Finding the pressure that gives Al3InAs2P2 (Pmm2) the wanted lattice parameter c

For Al3InAs2P2 (Pmm2), we search for the pressure that gives a lattice parameter c of 11.3317 Å within 0.0050 Å, calculating each setting with PET-OMAD-S in UPET. Keep in mind that calculations are available only at 0, 0.5, 1 and 1.5 GPa, so the answer has to be one of these settings.

Starting at 0 GPa, we find 11.3686 Å. So far the result is too high. Recall that pressure usually shortens the lattice parameters. Following that, we try 1 GPa next and obtain 11.3153 Å. The linear estimate through the last two runs is about 0.69 GPa. At 0.5 GPa, the nearest setting available, the result is 11.3415 Å. No setting meets the tolerance. The target of 11.3317 Å lies between the results for 0.5 GPa and 1 GPa, which are neighbouring settings, but neither result is close enough. The closer of the two is 0.5 GPa, with 11.3415 Å. A straight line between the two results reaches 11.3317 Å at about 0.69 GPa.